**A target band gap among crystals of four elements**

Which of 13 crystals of four elements has a band gap of 1.299 eV, within 0.100 eV? We calculate the band gap for one candidate at a time with PBE in VASP.

Each candidate's mean nearest-neighbour distance has been calculated before, and the values are gathered here.

\begin{tabular}{lrr}
\hline
candidate & structure & mean nearest-neighbour distance (Å) \\
\hline
HfNiRuSi2 & I-4m2 & 2.443 \\
Al4GaIn2N7 & Imm2 & 1.946 \\
GaPb3PO7 & P6\_3mc & 1.847 \\
Ga5SbAsP3 & P1 & 2.425 \\
MnIn4Ni8Re3 & Pm-3m & 2.603 \\
Ti3Co2Ni2Si5 & Pmm2 & 2.371 \\
BaCeO2F2 & R3m & 2.356 \\
KZr2BiO6 & C2/m & 2.112 \\
CaSiGe2S5 & Cm & 2.385 \\
NaCuH2Se2 & Pccm & 1.908 \\
MnFeNi3Pt3 & P-4m2 & 2.602 \\
La2GaFeO6 & R-3 & 2.087 \\
ScGaGeTe4 & I-4m2 & 2.916 \\
\hline
\end{tabular}

Earlier results for crystals of four elements show that those with a larger mean nearest-neighbour distance mostly have a smaller band gap, which helps guide the choice here.

The first candidate is Ga5SbAsP3, with a band gap of 0.799 eV.

Since the result is below the target, the next candidate should have a smaller mean nearest-neighbour distance. We pick Ti3Co2Ni2Si5 (2.371 Å), which gives 0.000 eV.

Contrary to expectation, Ti3Co2Ni2Si5 takes us further from the target. The mean nearest-neighbour distance is evidently not the whole story, and the search continues. With the result below the target, we try Al4GaIn2N7, whose mean nearest-neighbour distance of 1.946 Å is smaller. Its result is 1.272 eV.

It therefore matches the target of 1.299 eV, and the search is complete.